Calculations with PBEsol in VASP 6.6.1, one candidate at a time, should find which of 11 crystals of three elements has a refractive index at 193 nm of 1.464 within 0.050. The following table collects the band gap of the candidates, as earlier calculations give it.

| candidate | band gap (eV) |
|---|---|
| Ni6PtSn (P4/mmm) | 0.0 |
| ScB3N4 (P-43m) | 2.8 |
| CrW3O12 (I4mm) | 0.0 |
| Ga3InS6 (P1) | 1.8 |
| Nb2Ni5Pd5 (Pmmm) | 0.0 |
| CdSiP2 (P-4m2) | 0.4 |
| SrSiO3 (cubic perovskite) | 2.9 |
| SrTiO3 (cubic perovskite) | 1.8 |
| CaWS4 (I4_1/a) | 0.8 |
| CaWO4 (I4_1/a) | 4.0 |
| SiC2N4 (Pn-3m) | 4.2 |

To choose among the candidates, the search uses what earlier results show for crystals of three elements, namely that a larger band gap mostly comes with a higher refractive index at 193 nm.

The search starts with ScB3N4, whose refractive index at 193 nm comes out as 2.563. This is too high, so the next candidate has a smaller band gap: Ni6PtSn, with 0.0 eV. It gives 1.452. This value meets the target of 1.464, so the search has found its crystal.